**Searching crystals of space group P3_121 for a wanted minimum direct gap**

We have 12 crystals of space group P3_121 to choose from. We want one with a minimum direct gap of 2.75 eV, give or take 0.20 eV. Each candidate is calculated in turn with r2SCAN in GPAW 26.7.0. Here is the formation energy of each candidate, as found in earlier calculations.

```
candidate,formation energy (eV/atom)
ZrO2,-3.3813
B2S3,-0.3915
InPO4,-2.0998
SiSe2,-0.3798
AlNO4,-1.0541
InNO4,-0.6243
B2O3,-2.5356
CdF2,-2.2828
B2Se3,-0.0424
AlPO4,-2.7866
CdTe,-0.4654
SnO2,-1.4747
```

To choose, we use what earlier results show for crystals of space group P3_121. Those with a higher formation energy mostly have a smaller minimum direct gap. First candidate: CdTe. Its minimum direct gap is 0.74 eV. We are below the target. So we look for a lower formation energy. AlNO4, at −1.0541 eV/atom, gives 6.58 eV. A straight line through the last two results puts the target at a formation energy of about −0.6680 eV/atom. Of the crystals left, InNO4 comes nearest, at −0.6243 eV/atom. It gives 2.82 eV. That is close enough to 2.75 eV. This crystal is the one we wanted.